Minimum direct gap of crystals that contain germanium: screening for a target value

One candidate at a time, GLLB-SC calculations in GPAW are used to find which of 10 crystals that contain germanium reaches a minimum direct gap of 2.833 eV, to within 0.300 eV. Prior to these calculations, all structures had been relaxed with PBEsol.

Already available for all candidates is the mean atomic mass:

```
candidate     structure  mean atomic mass (u)
Si5GeN8            R-3m                  23.2
Mg4SiGeSn2N8         P1                  34.2
SiGe2Sn           I-42d                  73.0
SiGe5Sn3C9         P31m                  47.5
Si3GeO8             P-4                  23.7
Si3Ge3N8             Cc                  29.6
GeO2             C222_1                  34.9
Li4GeO4            Cmcm                  18.3
GeS                 R3m                  52.3
CdGePbSe4           I-4                 101.2
```

Earlier results for crystals that contain germanium show that those with a higher mean atomic mass mostly have a smaller minimum direct gap. This trend, which holds for crystals that contain germanium, was used to guide the choice.

1. The first candidate is GeS. Its minimum direct gap comes out as 0.461 eV.
2. Since the result is too low, Si3Ge3N8 follows, its mean atomic mass being lower at 29.6 u. It gives 5.302 eV.
3. The target corresponds, by a straight line through the two latest results, to a mean atomic mass of about 41.2 u. SiGe5Sn3C9 is closest at 47.5 u. It gives 2.661 eV.

The crystal sought is therefore this one. No further candidates were examined.